Which shear strain between [11-20] and [1-100] gives SnS2 (CdI2 type) a mean nearest-neighbour distance of 2.552 Å? The tolerance is 0.002 Å. Runs with MACE-MPA-0+D3(BJ) in MACE 0.3.16 settle this. Runs are available only at the following settings: 0, +1.5, +3 and +4.5 %.

Run one is at 0 %. It gives 2.575 Å. The opening run used the extreme setting at one end. Its value lay above the target. The remaining candidates all lie on one side of it. Of these, +3 % comes next. It yields 2.555 Å. The last step went the right way but not far enough. The next run is further on, at +4.5 %. It gives 2.546 Å. The results for +3 % and +4.5 % straddle 2.552 Å. The two settings are neighbours, so no setting lies between them. Neither result is close enough. The closest setting is +3 %, with a value of 2.555 Å. The target would be reached at about +3.5 % on a straight line.